## Finding the share of Se replaced by S that gives WMoSe4 (single layer) the lattice parameter b we want

The question here is at which share of Se replaced by S the lattice parameter b of WMoSe4 (single layer) reaches 5.604 Å, within 0.020 Å. We'll answer it with Stillinger-Weber calculations in LAMMPS. We can only run it at 0, 37.5, 62.5, 75 and 100 %, so those are the settings to pick from.

Starting at 62.5 %, we get 5.530 Å. That's too low, and from one run we can't tell which way to go, so we try 0 %. It gives 5.718 Å.

A straight line through the last two runs hits the target at about 38 %. The nearest setting we can use is 37.5 %, which gives 5.608 Å. That's within the tolerance of the target, so we can stop here.